Worked exercise: setting the band gap of K3Li3AsP (R3m) through the biaxial strain in the (11-20) plane

Using PBEsol in GPAW 26.7.0 with local orbitals, we searched for the biaxial strain in the (11-20) plane at which the band gap of K3Li3AsP (R3m) equalled 0.845 eV within 0.005 eV. The available settings were -1.5, -0.75, 0, +0.75 and +1.5 %, and no calculations were made between or beyond them.

Starting at 0 %, we found 0.924 eV.

The value was too high. Since one run could not tell us the direction, we tried +0.75 % next and obtained 0.885 eV.

The linear estimate from the last two runs was about +1.52 %. The closest setting available was +1.5 %, and it gave 0.844 eV.

The run at +1.5 % gave 0.844 eV, which was within the tolerance, so the search ended there.